For AgGe2BiP4 (I-4), the biaxial strain in the (001) plane is sought at which a mean nearest-neighbour distance of 2.4427 Å is obtained, with a tolerance of 0.0008 Å. All runs were carried out with PBE in VASP 6.6.1. Runs can be carried out at -1, 0, +1 and +2 % and at no other settings.

Starting at +1 %, the calculation yields 2.4443 Å.

The last value was found to be too high. This points to the side of 0 %, because stretching a crystal usually moves its atoms apart, and a value of 2.4402 Å was obtained with that setting.

The target of 2.4427 Å lies between the results for 0 % and +1 %, which are neighbouring settings, but neither result is within the tolerance. The closest is +1 %, with 2.4443 Å. Linear interpolation between the two results reaches the target at about +0.6 %.